**A target maximum zone-centre phonon frequency without LO shift among crystals that contain antimony**

Among 15 crystals that contain antimony, I look for one with a maximum zone-centre phonon frequency without LO shift of 734.6 cm⁻¹, allowing 30.0 cm⁻¹ either way. Each candidate is calculated separately with PBE in VASP. For each candidate, the mean nearest-neighbour distance is known from earlier calculations and is given here.

| candidate | structure | mean nearest-neighbour distance (Å) |
|---|---|---|
| Al3Ga2Sb2As3 | Cm | 2.52 |
| TiPbSb2 | R3m | 2.75 |
| PdSb | NiAs type | 2.78 |
| MgSb2O6 | P4_2/mnm | 2.02 |
| ScAlSb2 | R3m | 2.74 |
| SiSb2O7 | P6_3/m | 1.83 |
| AlGa2In3Sb6 | P31m | 2.74 |
| LiSbSe2 | R-3m | 2.85 |
| LiAu2SbI6 | P4/m | 2.97 |
| Ga2InSb3 | P6_3mc | 2.73 |
| KSbN2O8 | R-3 | 1.56 |
| YGaSb2 | P3m1 | 2.79 |
| K2Pb2SbP | P3m1 | 3.06 |
| LaTiSbO6 | P312 | 2.04 |
| InSb | CsCl type | 3.30 |

I choose the next candidate using a trend from earlier results: in crystals that contain antimony, a larger mean nearest-neighbour distance mostly comes with a lower maximum zone-centre phonon frequency without LO shift.

The first candidate is Al3Ga2Sb2As3. Its maximum zone-centre phonon frequency without LO shift comes out as 340.5 cm⁻¹.

Too low, so the next candidate should have a smaller mean nearest-neighbour distance. I pick MgSb2O6, with 2.02 Å, which gives 745.9 cm⁻¹.

This candidate is the one I wanted, found after two runs.